**Screening crystals that contain phosphorus by band gap**

Which of 11 crystals that contain phosphorus has a band gap of 5.61 eV, within 0.20 eV? To answer this, HSE06@PBE calculations in GPAW were run for one candidate at a time. The crystal structures had been relaxed with PBE before these calculations.

The mean atomic mass of each candidate was already known and is listed below.

| candidate | structure | mean atomic mass (u) |
|---|---|---|
| Al3GaInAs3P2 | Cm | 55.22 |
| Li2PtP2O7 | Imma | 31.91 |
| MgSiP2 | I-42d | 28.58 |
| Al6SbP5 | Pmm2 | 36.54 |
| Al2GaP3O12 | C2 | 22.70 |
| Zn2P2O7 | C2/m | 27.70 |
| AlGa3Sb2P2 | I2_12_12_1 | 67.70 |
| Al3Ga3P5N | Pmm2 | 38.25 |
| Ga3InP4 | Cm | 55.99 |
| Al4Ga2SbAs4P | C222 | 58.32 |
| GaInP6O18 | P1 | 25.32 |

The choice of candidates followed a trend seen in earlier results for crystals that contain phosphorus: where the mean atomic mass was higher, the band gap was mostly smaller.

Candidate 1, MgSiP2, gave a band gap of 2.03 eV. Since the value fell short of the target, Al2GaP3O12 was chosen for its lower mean atomic mass of 22.70 u. Its result was 6.88 eV. A straight line through the last two results put the target at a mean atomic mass of about 24.24 u. Of the remaining candidates, GaInP6O18 came nearest (25.32 u) and gave 6.48 eV. Above target, so the search moved to a higher mean atomic mass: Zn2P2O7 (27.70 u) gave 5.59 eV. It matched 5.61 eV within the tolerance, which identified it as the crystal looked for. The search took four runs.